# Search for the pressure that gives ScInN2 (P4/mmm) a target lattice parameter c

At which pressure does ScInN2 (P4/mmm) have a lattice parameter c of 4.6437 Å? A deviation of up to 0.0020 Å is accepted. The search uses PBE calculations run in SIESTA. No runs can be made at settings other than 0, 1.5, 3 and 4.5 GPa.

A first run at 0 GPa gives 4.6714 Å. The last result was too high. It follows from physics that pressure usually shortens the lattice parameters. The search accordingly proceeds to 3 GPa. The run gives 4.6434 Å. The condition is fulfilled. No further runs are needed. By interpolation, the setting for exactly 4.6437 Å is about 2.97 GPa.